For SiGeO4 (P2_1/c), I look for the strain along [001] under uniaxial stress at which the band gap comes to 4.61 eV, within 0.01 eV, using HSE06@PBE in GPAW. The geometries are those relaxed with PBE, a separate step with another method. The available runs cover -1, 0, +1 and +2 %, with nothing in between.

I start at +1 % and get 4.51 eV.
That is too low, and one run does not tell me which way to go, so I make a second run at -1 %. It gives 4.61 eV.
That is within the tolerance, and the search stops here.